Among 9 films with (0001) faces that contain phosphorus, a crystal with an ionisation energy of 5.576 eV within 0.100 eV is sought. The candidates are calculated one after another with PBE in VASP 6.6.1.

The band gap of each candidate, known from earlier calculations, is listed in the following table.

| candidate | crystal structure | film | band gap (eV) |
|---|---|---|---|
| B6P(0001) | R-3m | 7.9 Å | 1.272 |
| SrCd2P2(0001) | P-3m1 | 22.0 Å | 0.701 |
| K3P(0001) | P6_3/mmc | 5.1 Å | 0.250 |
| GaP(0001) | R-3m | 6.4 Å | 1.659 |
| Ge15P2N18(0001) | – | 8 Å, P at the surface | 0.958 |
| Na3P(0001) | P6_3/mmc | 13.2 Å | 0.463 |
| SrCdPbP2(0001) | – | 15 Å, Pb at the surface | 0.352 |
| SrMgCdP2(0001) | – | 15 Å, Mg at the surface | 1.103 |
| SrZnCdP2(0001) | – | 15 Å, Zn at the surface | 0.480 |

Earlier results indicate that, within films with (0001) faces that contain phosphorus, the ionisation energy mostly rises with the band gap: those with a larger band gap have a higher ionisation energy. The search was directed on this basis. Calculation of SrCd2P2(0001) as the first candidate yields 4.194 eV. This result is too low, so a crystal with a larger band gap is taken next: B6P(0001), with a band gap of 1.272 eV. It gives 5.527 eV. This crystal is therefore the one that was sought, and the search was concluded after two runs.